Which biaxial strain in the (001) plane gives Si2GeN4 (Pm) the wanted effective hole mass

Calculations with PBEsol in VASP 6.6.1 determine at which biaxial strain in the (001) plane the effective hole mass of Si2GeN4 (Pm) reaches 1.34 mₑ, to within 0.01 mₑ. Calculations are available only at -1.2, 0, +1.2 and +2.4 %.

A first calculation at +2.4 % returns 1.09 mₑ. Starting from an end of the range gave a value that was too low. All remaining settings lie on one side, and +1.2 % is next. The result is 1.11 mₑ. Still short of the target after a step in the right direction. Going on to 0 % gives 1.13 mₑ. The direction was right, the step too small. At -1.2 %, further along, the value is 1.34 mₑ. The value falls within the tolerance, and no further runs are needed.